Calculations with PET-OMAD-S in UPET are used to find the biaxial strain in the (001) plane that brings the volume per atom of In3Co (P4_2/mnm) to 20.082 Å³ within 0.020 Å³. Calculations are available only at the following settings: -1.5, -0.75, 0, +0.75 and +1.5 %.

At +1.5 %, the initial run gives 20.318 Å³. With the result too high, the next setting is chosen on the side indicated by physics: stretching a crystal usually gives it more volume. The run at +0.75 % returns 20.194 Å³.

The linear estimate based on the last two runs is approximately +0.07 %. The closest setting that can be used is 0 %, and it yields 20.074 Å³. This meets the tolerance, and the search is complete after three runs.